We sought the pressure at which the mean nearest-neighbour distance of Mo2PS2 (R-3m) reached 2.3934 Å to within 0.0010 Å, using PBE+D3(BJ) calculations in VASP. The search was limited to the settings for which runs were possible, namely 0, 1.5, 3, 4.5 and 6 GPa.

A first run at 0 GPa gave 2.3988 Å. Because pressure usually brings the atoms closer together, and the value so far was too high, we moved to 1.5 GPa. It gave 2.3932 Å. That result lay close enough to the target of 2.3934 Å, so no further runs were made.